A search among crystals that contain rubidium for a chosen density

We look among 13 crystals that contain rubidium for one with a density of 4.22 g/cm³, within 0.20 g/cm³. The density is calculated with PBE in the unnamed plane-wave code, one candidate after another. As a guide, the following table lists the known mean atomic mass of each candidate.

| candidate | structure | mean atomic mass (u) |
|---|---|---|
| RbGa3Te2 | P4/mmm | 91.64 |
| RbFe3 | P6_3/mmc | 63.25 |
| Rb4As | Pm-3m | 83.36 |
| Rb3YP2 | Ibam | 67.88 |
| Rb3RhW | Pm-3m | 108.63 |
| Rb2Na | antifluorite | 64.64 |
| Rb3Ag | Cu3Au type | 91.07 |
| RbIr | Fd-3m | 138.84 |
| RbMg2 | P6/mmm | 44.69 |
| Rb2Ir | cubic Laves | 121.05 |
| Rb2Nb | P6/mmm | 87.95 |
| RbBr | R3m | 82.69 |
| RbGeN | P4/mmm | 57.37 |

We know from earlier results that, within crystals that contain rubidium, a higher mean atomic mass usually comes with a higher density, and we let this guide the choice.

The first candidate is RbFe3. Its density is 3.90 g/cm³. Too low. Following the rule of thumb, we move to a higher mean atomic mass and calculate Rb2Na (64.64 u), which gives 1.33 g/cm³. Contrary to the rule of thumb, Rb2Na takes us further from the target. The mean atomic mass evidently does not decide the matter alone, and we continue. To raise the value, the next candidate is RbGa3Te2, with a higher mean atomic mass, namely 91.64 u. Its result is 4.15 g/cm³. This crystal therefore meets the target of 4.22 g/cm³ within the tolerance, and the search ends after three runs.